# Locating a prescribed ionisation energy within sheets that contain silicon

Which of 8 sheets that contain silicon has an ionisation energy of 5.206 eV, within 0.060 eV? The ionisation energy is calculated with rVV10 in VASP, one candidate at a time. The table lists the band gap of every candidate, taken from earlier calculations.

| candidate | form | band gap (eV) |
|---|---|---|
| Cr2SiGeTe6 | single layer | 0.398 |
| SiS | 2 layers | 0.258 |
| SiS2 | single layer | 1.347 |
| SiTe2 | 2 layers | 0.792 |
| Al2Si4O11 | single layer | 4.127 |
| Cr2SiGeSe6 | single layer | 0.868 |
| SiBiTe3 | 3 layers | 0.739 |
| YSiTe3 | 3 layers | 0.768 |

Previous results on sheets that contain silicon indicate that the ionisation energy is mostly higher when the band gap is larger. This trend directs the search.

First, YSiTe3 is calculated. Result: 5.654 eV. Above target, so the next candidate is SiS, with a smaller band gap of 0.258 eV. It gives 5.027 eV. By a linear estimate, the target corresponds to a band gap of about 0.404 eV. Among the remaining crystals, Cr2SiGeTe6 at 0.398 eV is closest. It gives 5.090 eV. Since the value is below the target, the search moves to a larger band gap. SiBiTe3, at 0.739 eV, yields 5.108 eV. The search ended without a match. From the results so far and the search rule, the wanted crystal should have a band gap between 0.739 eV and 0.768 eV. No untried candidate lies in that range. Closest result: SiBiTe3, with 5.108 eV.